Adjusting thickness of a film with (11-20) faces to obtain a given minimum direct gap for AlInSbAs (P3m1)

The question taken up next concerns AlInSbAs (P3m1): which thickness of a film with (11-20) faces gives it a minimum direct gap of 1.41 eV, to within 0.06 eV? It is settled by calculations with HSE06 in the unnamed plane-wave code. Calculations are available at 4.3, 8.6, 13 and 17.3 Å and at no other settings.

We begin at 4.3 Å, where the calculation yields 2.38 eV. The first run was placed at one end of the range of settings, and its result came out too high. Only settings on one side are left to try, so the search moves to 8.6 Å, which gives 1.80 eV. Moving the same way as before, but further, the next run at 13 Å gives 1.40 eV. Here the result agrees with the target of 1.41 eV to within the tolerance, and the search closes after three runs.

Each of the runs discussed so far appears in the table that follows, arranged in order of execution.

```json
[
  {"thickness (Å)": 4.3, "minimum direct gap (eV)": 2.38},
  {"thickness (Å)": 8.6, "minimum direct gap (eV)": 1.80},
  {"thickness (Å)": 13, "minimum direct gap (eV)": 1.40}
]
```